**Share of Se replaced by S required for a chosen entropy at 298 K in BeSe (zinc blende)**

We looked for the share of Se replaced by S that brings the entropy at 298 K of BeSe (zinc blende) to 21.5 J/(K·mol of atoms) (tolerance 0.3 J/(K·mol of atoms)), calculating with PBEsol in VASP. We can carry out calculations at 0, 25, 50, 75 and 100 %, and at no other settings.

At 25 % the result is 20.0 J/(K·mol of atoms). That is too low, and one run does not show which way to go, so we tried 50 % next, which gives 18.4 J/(K·mol of atoms).

A straight line through the last two runs reaches the target at about 2 %. The nearest available setting is 0 %, which gives 21.6 J/(K·mol of atoms). This is close enough to 21.5 J/(K·mol of atoms), and the search ends after three runs.

Every run mentioned above appears in the table that follows, listed in order of calculation.

| share replaced (%) | entropy at 298 K (J/(K·mol of atoms)) |
|---|---|
| 25 | 20.0 |
| 50 | 18.4 |
| 0 | 21.6 |